The question is which of 12 crystals that contain tin comes within 0.07 eV of a band gap of 0.56 eV. Calculations with TASK in GPAW check one candidate at a time. All structures were relaxed with r2SCAN+rVV10 before these calculations. Already known for each candidate is the mean atomic mass, listed here:

```json
[
  {"candidate": "GeSn3Se4", "structure": "Cmc2_1", "mean atomic mass (u)": 93.1},
  {"candidate": "SnSb2TeSe3", "structure": "P1", "mean atomic mass (u)": 103.8},
  {"candidate": "Sn2TeSe", "structure": "Pmn2_1", "mean atomic mass (u)": 111.0},
  {"candidate": "Sn3O4", "structure": "P2_1/c", "mean atomic mass (u)": 60.0},
  {"candidate": "Ge7SnSe8", "structure": "Cm", "mean atomic mass (u)": 78.7},
  {"candidate": "Sn3Sb6Te7Se5", "structure": "P1", "mean atomic mass (u)": 113.1},
  {"candidate": "Sn3Sb6Te11Se", "structure": "Cm", "mean atomic mass (u)": 122.3},
  {"candidate": "SnSb2Te4", "structure": "C2/m", "mean atomic mass (u)": 124.7},
  {"candidate": "MgSnTeS", "structure": "R3m", "mean atomic mass (u)": 75.7},
  {"candidate": "CdSnO2", "structure": "P4mm", "mean atomic mass (u)": 65.8},
  {"candidate": "Ge5Sn3Se8", "structure": "P1", "mean atomic mass (u)": 84.4},
  {"candidate": "SnPbBr4", "structure": "P4/nmm", "mean atomic mass (u)": 107.6}
]
```

In crystals that contain tin, a higher mean atomic mass usually comes with a smaller band gap, according to earlier results. The search relies on this.

We start with GeSn3Se4. Its band gap comes out as 1.41 eV. That is too high, so the next candidate has a higher mean atomic mass: Sn3Sb6Te11Se, at 122.3 u. It gives 0.60 eV. This is the crystal sought. The search takes two runs in all.